### Al2Cu2Ag2Au3 (P3m1): finding the pressure that gives the wanted lattice parameter a

Here we look for a pressure that brings the lattice parameter a of Al2Cu2Ag2Au3 (P3m1) to 4.399 Å. The tolerance is 0.005 Å. The runs use EAM in LAMMPS 22 Jul 2025. The calculations can be done at 0, 1.5, 3, 4.5 and 6 GPa. No other settings are available.

First run: at 0 GPa, we get 4.490 Å. The last value was too high. Since pressure usually shortens the lattice parameters, the right move is toward 1.5 GPa. The result there is 4.466 Å. The linear estimate from the last two runs is about 5.7 GPa. The nearest setting is 6 GPa. There we get 4.399 Å. That falls within the tolerance. We are done after three runs.